We're searching for the strain along [111] under uniaxial stress that gives MgO (rock salt) a mean nearest-neighbour distance of 2.117 Å, plus or minus 0.002 Å, by running PBEsol+D3(BJ) in SIESTA at several settings. The set of possible runs is limited to -3, -1.5, 0, +1.5 and +3 %.

At 0 %, the first calculation comes out at 2.101 Å. The current value is too low. It is known that stretching a crystal usually moves its atoms apart. Following that, the next setting is +3 %, with a result of 2.117 Å. This is close enough to the target of 2.117 Å, and we can stop.